**Finding the shear strain between [001] and [110] at which SiC (zinc blende) reaches a target minimum direct gap**

At what shear strain between [001] and [110] does SiC (zinc blende) reach a minimum direct gap of 4.11 eV, within 0.03 eV? Calculations with PBEsol in VASP 6.6.1 can answer that, as follows. The set of settings is fixed at 0, +1.8, +3.6 and +5.4 %, and runs outside that set are not possible.

I started at 0 %, which gives 4.44 eV.

At an end of the range, the first value was too high. There is nothing further out to try, so the search steps inward to +1.8 %, where the value is 4.32 eV.

From a straight line through the two most recent results, the target should be at about +4.9 %. The run at +5.4 %, as close as possible to that, gives 4.01 eV.

A linear estimate based on the last two runs suggests +4.2 %. The closest setting is +3.6 %, and the calculation there gives 4.17 eV.

The neighbouring settings +3.6 % and +5.4 % give results on either side of 4.11 eV, but both miss the tolerance, and there is nothing in between to try. The better of the two is +3.6 %, with 4.17 eV. Linear interpolation between them suggests the target would be reached at about +4.3 %.

The full list of runs, in the order they were carried out, is below.

| strain (%) | minimum direct gap (eV) |
|---|---|
| 0 | 4.44 |
| 1.8 | 4.32 |
| 5.4 | 4.01 |
| 3.6 | 4.17 |